In this part we want to find which of 9 crystals of two elements has a maximum zone-centre phonon frequency without LO shift of 522 cm⁻¹, within 20 cm⁻¹. The maximum zone-centre phonon frequency without LO shift is calculated for one candidate at a time with MACE-MPA-0 in MACE. We start from the mean nearest-neighbour distances of the candidates, which were calculated before:

```
candidate   structure  mean nearest-neighbour distance (Å)
Si3N4          P6_3/m                                1.742
GaFe5            Cmmm                                2.488
LuSi2          P6/mmm                                2.544
Mo4N3          I4/mmm                                2.144
InAs         wurtzite                                2.682
NiW3            Fm-3m                                2.682
LaIn3      Cu3Au type                                3.389
Co3Cu           P-6m2                                2.466
AlRh        CsCl type                                2.599
```

Previous results for crystals of two elements suggest that the mean nearest-neighbour distance and the maximum zone-centre phonon frequency without LO shift tend to move in opposite directions: a larger mean nearest-neighbour distance mostly means a lower maximum zone-centre phonon frequency without LO shift. We let this guide our choice.

1. We started with Si3N4, which gives 976 cm⁻¹.
2. Since this is too high, the next candidate should have a larger mean nearest-neighbour distance. We chose GaFe5 (2.488 Å) and got 280 cm⁻¹.
3. The linear estimate from the last two results is a mean nearest-neighbour distance of about 2.229 Å. We chose Mo4N3, the nearest of those left at 2.144 Å, and got 535 cm⁻¹.

That is close enough, so this is the one.